The question is at which biaxial strain in the (100) plane the density of HfSnSe2S2 (P2/m) comes to 5.98 g/cm³, within 0.01 g/cm³. The runs use PBE+D3(BJ) in the unnamed code. Only the settings -0.5, 0, +0.5 and +1 % can be computed.

At 0 %, the first run gives 6.02 g/cm³. The value is too high. We know that stretching a crystal usually lowers its density. So we move to +1 %. The result is 5.95 g/cm³. From the last two runs, a straight line puts the target at about +0.57 %. At +0.5 %, the closest setting, the run gives 5.98 g/cm³. This is within the tolerance. The search ends.